Search among crystals of space group Pmmm for a target density

The task is to find, among 12 crystals of space group Pmmm, one with a density of 6.78 g/cm³ within 0.30 g/cm³. The density is calculated with r2SCAN in the unnamed plane-wave code, candidate by candidate.

The candidates and their known mean atomic masses are listed below.

\begin{tabular}{lr}
\hline
candidate & mean atomic mass (u) \\
\hline
Al6Cu5Pt & 56.2 \\
Ti3MoSi4 & 44.0 \\
Cd3Ni3Au2 & 113.4 \\
NiCuPd4Sn2 & 98.2 \\
NiAuPd4Sn2 & 114.8 \\
NbW2Mo & 139.1 \\
Sn3Sb & 119.5 \\
AlCuSnAs2 & 71.8 \\
ZrNbB4 & 37.9 \\
TiGeO4 & 30.7 \\
BaSrZrNbO6 & 50.5 \\
NiAgPd4Sn2 & 103.7 \\
\hline
\end{tabular}

Earlier results for crystals of space group Pmmm show that those with a higher mean atomic mass mostly have a higher density. This guides the choice. Starting with ZrNbB4, we obtain a density of 6.47 g/cm³. Below target. The next candidate, BaSrZrNbO6, has a higher mean atomic mass of 50.5 u and gives 5.98 g/cm³. BaSrZrNbO6 breaks the rule of thumb, moving the result away from the target. So mean atomic mass is not all that counts, and the search goes on. Since the value is too low, we pick Al6Cu5Pt, whose mean atomic mass is higher at 56.2 u. The result is 7.06 g/cm³. That matches the target of 6.78 g/cm³, so this crystal is the one sought. The search ends after three runs.